## Which of the films that contain manganese has the wanted maximum atomic spin moment

The question is which of 13 films that contain manganese has a maximum atomic spin moment of 3.486 μB to within 0.070 μB. The maximum atomic spin moment is obtained candidate by candidate from PBE calculations in FLEUR MaX-R8.1. Each candidate has already had its density of states near the Fermi level calculated, and these earlier results are summarised below.

| candidate | crystal structure | film | DOS within 0.2 eV of the Fermi level (states/eV per atom) |
|---|---|---|---|
| MnCuSb(100) | – | 8 Å, Mn at the surface | 0.8 |
| Nb5V2Mn3(010) | – | 11 Å, V at the surface | 1.1 |
| MnFeNi2(101) | – | 8 Å, Mn at the surface | 0.9 |
| MnFe2(001) | Fmmm | 12.1 Å | 1.2 |
| MnBi(10-10) | – | 11 Å, Bi at the surface | 0.5 |
| Mn3Bi2As(10-10) | – | 11 Å, As at the surface | 0.5 |
| Mn2RuSi(110) | F-43m | 4.1 Å | 0.7 |
| MnNi3(111) | Cu3Au type | 8.2 Å | 1.1 |
| MnCoPd2(110) | Pmmm | 6.7 Å | 1.0 |
| Li3Mn2Ag5(110) | – | 11 Å, Mn at the surface | 0.5 |
| MnZnNi2(110) | – | 8 Å, Mn at the surface | 0.6 |
| Mn3Bi2P(10-10) | – | 11 Å, P at the surface | 0.5 |
| TiMnCo2(110) | Heusler | 4.1 Å | 0.9 |

To decide which candidate to try, we rely on earlier results for films that contain manganese, in which those with a higher density of states near the Fermi level mostly have a smaller maximum atomic spin moment.

Beginning with MnCuSb(100), we find a maximum atomic spin moment of 3.724 μB.

The result is too high, so we pick MnFeNi2(101), which has a higher density of states near the Fermi level of 0.9 states/eV per atom. Its calculation gives 3.463 μB.

The search is thus finished after two runs, since this crystal is the one we set out to find.